# Which of the crystals of space group R-3m reaches a chosen maximum atomic spin moment

Which of 9 crystals of space group R-3m has a maximum atomic spin moment of 1.62 μB, within 0.04 μB? We calculate the maximum atomic spin moment with RPBE in SIESTA, one candidate at a time. The crystal structures used here come from an earlier relaxation with PBEsol.

Previous calculations provide the density of states near the Fermi level of all candidates, and the following table summarizes them.

| candidate | DOS within 0.2 eV of the Fermi level (states/eV per atom) |
|---|---|
| Co2NiRh | 1.25 |
| Co2RhIr | 1.40 |
| Co2PtRh | 1.19 |
| Co3PtSiS2 | 0.70 |
| Co2Ni2Cu | 1.08 |
| Co2Ni2Ag | 1.22 |
| Co3PtGeS2 | 0.76 |
| Co2RhRu | 1.38 |
| AlCo2Rh | 1.19 |

Among crystals of space group R-3m, a higher density of states near the Fermi level mostly goes with a larger maximum atomic spin moment, as earlier results show. The search uses this relation to choose its candidates. For Co2Ni2Ag, our first candidate, the calculation yields 1.73 μB. Too high a value calls for a lower density of states near the Fermi level. With 1.19 states/eV per atom, Co2PtRh fits, and its calculation yields 1.89 μB. Against the rule of thumb, the result for Co2PtRh moves away from the target. The density of states near the Fermi level is thus only part of the picture, and we go on. We are above the target and move to Co2Ni2Cu, whose density of states near the Fermi level of 1.08 states/eV per atom is lower. This gives 1.64 μB. The result meets the target of 1.62 μB, so this crystal is the one sought.